# Exercise: screening films that contain oxygen by ionisation energy

The task is to find, among 12 films that contain oxygen, one whose ionisation energy is 7.5 eV to within 0.2 eV. Each candidate is calculated in turn with PBEsol in VASP 6.6.1.

For each candidate, the mean nearest-neighbour distance is available from earlier calculations, as listed here.

| candidate | crystal structure | film | mean nearest-neighbour distance (Å) |
|---|---|---|---|
| ZrSiO4(110) | – | 9 Å, O at the surface | 1.7210 |
| Sn2PbO3(010) | P2_1/m | 3.9 Å | 2.1230 |
| MgGeO3(100) | C2/m | 6.2 Å | 1.8193 |
| NaAgO(110) | I4/mmm | 6.6 Å | 2.1261 |
| Cu2O(111) | Pn-3m | 4.9 Å | 1.8239 |
| In2O3(001) | C2/c | 7.9 Å | 2.0317 |
| Li2O(111) | antifluorite | 10.6 Å | 1.9821 |
| Sr2PdO3(010) | Immm | 8.0 Å | 2.1510 |
| BaSrO4(100) | Pmn2_1 | 10.1 Å | 1.8468 |
| Sr2ScVO6(100) | I4/m | 5.5 Å | 1.9311 |
| MgV2O6(010) | C2/m | 3.5 Å | 1.7217 |
| CdSe2O5(001) | C2/c | 7.8 Å | 1.7724 |

Among films that contain oxygen, a larger mean nearest-neighbour distance mostly goes with a lower ionisation energy, according to earlier results. This helps us choose the next candidate.

For the first candidate, BaSrO4(100), we obtain an ionisation energy of 3.4 eV. This is too low, so we turn to a crystal with a smaller mean nearest-neighbour distance: ZrSiO4(110), with 1.7210 Å. It gives 7.9 eV. The linear estimate from the last two results is a mean nearest-neighbour distance of about 1.7322 Å. We take MgV2O6(010), whose mean nearest-neighbour distance of 1.7217 Å is nearest, and obtain 7.4 eV. That matches the target of 7.5 eV, and the search is complete.